Sought is the one among 10 films with (010) faces whose ionisation energy equals 5.4 eV within 0.1 eV. Each candidate is calculated in turn with r2SCAN using VASP. Before these calculations, all structures had been relaxed with PBEsol.

The table below lists the band gap of each candidate, taken from earlier calculations.

| candidate | crystal structure | film | band gap (eV) |
|---|---|---|---|
| AlInB2Sb4(010) | Cm | 8.1 Å | 0.48 |
| ZnPbS2(010) | Cm | 3.7 Å | 2.94 |
| AgAuSe2(010) | – | 8 Å, Ag at the surface | 0.28 |
| Si2Sn(010) | Imm2 | 12.3 Å, H-capped | 0.79 |
| Mg2ZnHg2Te5(010) | Cm | 9.0 Å | 1.83 |
| MgZn2Cd2Te5(010) | Imm2 | 6.7 Å | 1.82 |
| Al5InN6(010) | C2/m | 8.9 Å | 0.59 |
| Sb4Te5Se(010) | C2/m | 4.2 Å | 1.40 |
| Al2GaIn3As3P3(010) | Cm | 18.4 Å | 1.37 |
| Al2GaAsP2(010) | Imm2 | 11.7 Å | 1.31 |

Since earlier results for films with (010) faces show a higher ionisation energy mostly where the band gap is larger, the candidates are chosen with this in mind.

The search begins with AgAuSe2(010), which gives 4.6 eV.

For MgZn2Cd2Te5(010), chosen for its larger band gap of 1.82 eV after a result that was too low, the calculation gives 5.4 eV.

With this crystal found, the search is complete after two runs.